Calculations with MACE-MPA-0 in MACE 0.3.16, made one candidate at a time, are used to find which of 8 crystals of space group P1 reaches a transverse speed of sound of 5.01 km/s, within 0.06 km/s. Earlier calculations already give the volume per atom of each candidate, as the table below shows.

```
candidate     volume per atom (Å³)
Ga6In2SbAsP6                  23.6
Al5Ga3C2O8                    13.1
ZrHf2Sn3N8                    15.5
LuTaO4                        12.8
SiGeSnO6                      15.3
HfTi2Si3O12                   17.0
AlGa7C2O8                     13.9
MgZn3Si4N8                    10.7
```

For crystals of space group P1, past results indicate that the volume per atom and the transverse speed of sound tend to move in opposite directions. A larger volume per atom therefore points to a lower transverse speed of sound, which informs the next choice.

We start with Ga6In2SbAsP6, which gives 2.79 km/s. Too low, so we turn to a smaller volume per atom, choosing SiGeSnO6 (15.3 Å³), which gives 2.37 km/s. Contrary to the rule of thumb, SiGeSnO6 takes us further from the target, a reminder that the volume per atom is not the whole story. We carry on. To bring the value up, the next choice has a smaller volume per atom: MgZn3Si4N8, at 10.7 Å³, giving 5.02 km/s. This crystal is the one the search set out to find.